Among 15 barium-doped crystals that contain oxygen, a crystal with a substitution energy of 9.2 eV (tolerance 0.5 eV) was sought. Each candidate was calculated in turn with MACE-MPA-0 in MACE. From earlier calculations, the change in volume per atom was available for every candidate:

| candidate | crystal structure | defect | change in volume (%) |
|---|---|---|---|
| La2O3 | P-3m1 | Ba-doped, cell of 30 atoms | 2.9 |
| Sr4As2O | I4/mmm | Ba-doped, cell of 35 atoms | 0.7 |
| LaNbO4 | I4_1/a | Ba-doped, cell of 24 atoms | 4.6 |
| Sr2ZrTiO6 | I4/m | Ba-doped, cell of 30 atoms | 1.3 |
| Sr2HfO4 | Pbam | Ba-doped, cell of 28 atoms | 1.9 |
| LaMg2TaO6 | R-3 | Ba-doped, cell of 40 atoms | 1.7 |
| CsO2 | I4/mmm | Ba-doped, cell of 24 atoms | −3.7 |
| LaYAl2O6 | R32 | Ba-doped, cell of 40 atoms | 2.1 |
| SrTiO3 | I4/mcm | Ba-doped, cell of 40 atoms | 7.8 |
| KNbO3 | P4mm | Ba-doped, cell of 40 atoms | −0.1 |
| Rb3CuO2 | P2_1/c | Ba-doped, cell of 24 atoms | 1.0 |
| LaTaO4 | Cmc2_1 | Ba-doped, cell of 24 atoms | 2.5 |
| LiTaO3 | R3c | Ba-doped, cell of 40 atoms | 6.1 |
| KPd2O3 | R-3m | Ba-doped, cell of 48 atoms | 0.2 |
| LaYScAlO6 | R3 | Ba-doped, cell of 40 atoms | 2.0 |

Earlier results for barium-doped crystals that contain oxygen showed that those with a larger change in volume per atom mostly had a higher substitution energy. This trend was used to choose the next candidate. Ba-doped LaMg2TaO6 was calculated first. Its substitution energy came out at 2.7 eV. Since the value fell short of the target, Ba-doped LiTaO3 was chosen for its larger change in volume per atom of 6.1 %. The result was 9.5 eV. This crystal fulfilled the target, 9.2 eV, and the search ended after two runs.